**The surface energy of WSi2 (P6_222) as a function of thickness of a film with (0001) faces**

The aim was to find the thickness of a film with (0001) faces at which the surface energy of WSi2 (P6_222) came to 2.208 J/m², within 0.009 J/m². The runs used r2SCAN in VASP 6.6.1. Only a fixed set of settings was available for the simulations: 4.4, 6.6, 8.8 and 11 Å.

The first run, at 11 Å, gave 2.034 J/m². Since the first run, at one end of the settings, had landed too low, the remaining candidates all lay on one side of it. The calculation at 6.6 Å followed and returned 2.096 J/m². Since the last step had not gone far enough, a run at 4.4 Å followed. It gave 2.204 J/m². This result fell within the tolerance, so no further runs were needed. In all, the search took three runs.